Searching point defects in crystals that contain sulfur for a given change in volume per atom

The question here is which of 16 point defects in crystals that contain sulfur has a change in volume per atom of -4.525 %, within 0.300 %. We calculate the change in volume per atom one candidate at a time with r2SCAN+D3(BJ) in VASP. Earlier calculations give us the distance to the site's neighbours of every candidate, as listed here:

| candidate | crystal structure | defect | mean distance to neighbours (Å) |
|---|---|---|---|
| TaMoSe2S2 | P-6m2 | Nb-doped, cell of 24 atoms | 2.468 |
| WMo3Se4S4 | R3m | Br-doped, cell of 24 atoms | 2.654 |
| WMoSeS3 | P3m1 | V-doped, cell of 24 atoms | 2.362 |
| W3MoSeS7 | P3m1 | 4.76% Sb | 2.750 |
| TaS2 | R3m | 12.5% Nb | 2.475 |
| TaMoSe3S | P3m1 | As-doped, cell of 24 atoms | 2.552 |
| WMoS4 | P-6m2 | Ta-doped, cell of 24 atoms | 2.432 |
| TaMo3S8 | P-6m2 | 12.5% N | 2.038 |
| TaWS4 | P-6m2 | 6.25% Sb | 2.771 |
| Sn3Se4S2 | P3m1 | Bi-doped, cell of 36 atoms | 2.773 |
| NbReW2S8 | Pmm2 | Ta-doped, cell of 24 atoms | 2.444 |
| HgS | P3_221 | Sb-doped, cell of 24 atoms | 2.572 |
| ZrHfSeS3 | P3m1 | Te-doped, cell of 24 atoms | 2.874 |
| W3MoSe4S4 | Pm | P-doped, cell of 24 atoms | 2.404 |
| BiSCl | Pnma | 12.5% Sb | 3.008 |
| ScAgP2S6 | P-31c | La-doped, cell of 40 atoms | 2.906 |

Earlier results give a useful rule for point defects in crystals that contain sulfur: where the distance to the site's neighbours is larger, the change in volume per atom is mostly larger as well. We let this guide the choice.

Our first choice is Nb-doped TaMoSe2S2, and we get 0.021 %.

The result exceeds the target, so a smaller distance to the site's neighbours is needed. TaMo3S8 with 12.5% N has 2.038 Å and gives -4.535 %.

So this crystal is the one we wanted, and we are done.